TaC (rock salt), bulk modulus. Want 380.0 GPa, within 2.0 GPa. Will scan pressure. PBEsol calculations in VASP 6.6.1. Settings are limited to 0, 2, 4, 6 and 8 GPa. Other values cannot be run.

Started at 2 GPa. Result: 355.1 GPa. Too low. One run does not show which way to go. Second run at 6 GPa: 371.8 GPa.

From a straight line through the last two results: about 8.0 GPa. Nearest setting, 8 GPa, gives 380.0 GPa. Target met. 8 GPa gives 380.0 GPa. Total: three runs.